The aim is to find the pressure at which Ti2AlC (P6_3/mmc) has a density of 4.432 g/cm³ to within 0.020 g/cm³. Each run is an LDA calculation in CP2K 2026.2. No settings other than 0, 5, 10 and 15 GPa can be run.

We start at 15 GPa and obtain 4.585 g/cm³. The value so far is too high. Since pressure raises the density, the next run uses 10 GPa, which gives 4.475 g/cm³. The last step went the right way but not far enough. Going further, to 5 GPa, gives 4.356 g/cm³. The search ends without a match. The results at 5 GPa and 10 GPa, which are neighbours among the available settings, bracket 4.432 g/cm³, yet both fall outside the tolerance. 10 GPa comes closest, at 4.475 g/cm³. Linear interpolation puts the target near 8.2 GPa.